# Finding the share of Ni replaced by Pd that gives ZrNiSn (half-Heusler) a target mean nearest-neighbour distance

At which share of Ni replaced by Pd does the mean nearest-neighbour distance of ZrNiSn (half-Heusler) come to 2.6749 Å, within 0.0050 Å? We answer this with calculations using PET-OMat-S in UPET. Runs are possible only at 0, 25, 50, 75 and 100 %, and the search therefore stays within this set.

We start at 100 % and obtain 2.7663 Å. The first run uses the outermost setting and returns a value that is too high, so every remaining candidate lies on one side of it. The next run uses 50 % and gives 2.6926 Å.

The value moves toward the target but falls short, so we go further, to 0 %, and obtain 2.6573 Å. A straight line through the last two runs reaches the target at about 25 %. The nearest available setting is 25 %, and it gives 2.6781 Å. This is close enough to the target of 2.6749 Å, and the protocol ends after four runs.